## Searching crystals that contain selenium for a chosen band gap

We are looking for a crystal with a band gap of 1.01 eV, within 0.10 eV, among 13 crystals that contain selenium. The band gap of each candidate is calculated with MS2 in GPAW, one by one. For the geometry, an earlier relaxation with r2SCAN was used.

Each candidate's mean atomic mass is known in advance, as the table shows:

| candidate | structure | mean atomic mass (u) |
|---|---|---|
| VCu3SeS3 | R3m | 52.1 |
| Zn3TeSeS | P3m1 | 72.5 |
| Rb2Pt3Se2S2 | Fmm2 | 108.7 |
| InSe | NiAs type | 96.9 |
| FeSe2 | Pnnm | 71.3 |
| Li2Se | antifluorite | 31.0 |
| Rb2B2SeS5 | P2_1 | 43.2 |
| GeSb2Te2Se2 | I-4m2 | 104.2 |
| ScZnCuSe3 | Cm | 68.5 |
| CuAgHgSnSe4 | I-4 | 100.8 |
| Pb2TeSe | P4/mmm | 155.2 |
| Zn3PtTeSe3 | P4/mmm | 94.5 |
| ZnCd3Se4 | Pm | 89.8 |

For crystals that contain selenium, earlier results show that mean atomic mass and band gap tend to move in opposite directions: a higher mean atomic mass mostly means a smaller band gap. We use this to pick the next candidate. First up is CuAgHgSnSe4, and its band gap is 0.00 eV. That falls short of the target, which points to a lower mean atomic mass. The choice is ScZnCuSe3, with a mean atomic mass of 68.5 u, and it comes out at 1.30 eV. A straight line through the last two results puts the target at a mean atomic mass of about 75.7 u. Of the crystals left, Zn3TeSeS comes closest, at 72.5 u, and it gives 0.63 eV. Since the value falls short, we look for a lower mean atomic mass and choose FeSe2, with 71.3 u. Its result is 1.08 eV. That settles it: this crystal is the one we were after.